This search looks for the share of Zn replaced by Hg that brings the Young's modulus of ZnTe (zinc blende) to 43 GPa. A deviation of up to 2 GPa is accepted. All runs use PET-OMAD-S in UPET 0.3.1. Calculations could be carried out at 0, 25, 50, 75 and 100 % and at no other settings.

Run one is at 25 %, with a result of 52 GPa.

The value exceeds the target. A second run at 0 % is needed to find the direction. It yields 61 GPa.

A straight line through the last two runs reaches the target at about 50 %. The nearest available setting is 50 %. It gives 44 GPa.

This is close enough to the target value of 43 GPa. The search therefore ends.